At which strain along [010] under uniaxial stress does the density of states near the Fermi level of Ti3MoCN (Imm2) reach 0.489 states/eV per atom, within 0.006 states/eV per atom? Calculations with r2SCAN in GPAW are used to answer this. Calculations are available at -3, -1.5, 0, +1.5 and +3 % and at no other settings.

A first calculation is made at 0 % and returns 0.450 states/eV per atom. Too low as it stands, the result leaves open which direction to take, so a second calculation follows at +1.5 %. It yields 0.431 states/eV per atom. Drawing a straight line through the two latest points, one expects the target at roughly -3.1 %. At -3 %, the nearest setting available, the calculation gives 0.547 states/eV per atom. The runs at -3 % and 0 % fall on either side of the target. Accordingly, the next run is placed at -1.5 %, and it yields 0.489 states/eV per atom. Here the result agrees with the target of 0.489 states/eV per atom to within the tolerance, and the search closes after four runs.